This search looks for the strain along [010] under uniaxial stress giving Zr3HfO8 (Pmm2) a volume per atom of 10.967 Å³, with a tolerance of 0.004 Å³. Each run is a PBEsol calculation in VASP. The set-up allows -2.4, -1.6, -0.8 and 0 % only, so any answer has to come from one of these.

First run at 0 %: 11.021 Å³. −0.8 % was chosen next because stretching a crystal usually gives it more volume and the last value was too high. It comes out at 10.993 Å³. Drawing a straight line through the last two points puts the target near −1.54 %. We run the nearest available setting, −1.6 %, and get 10.966 Å³. That is within the tolerance of the target, so the search stops here after three runs.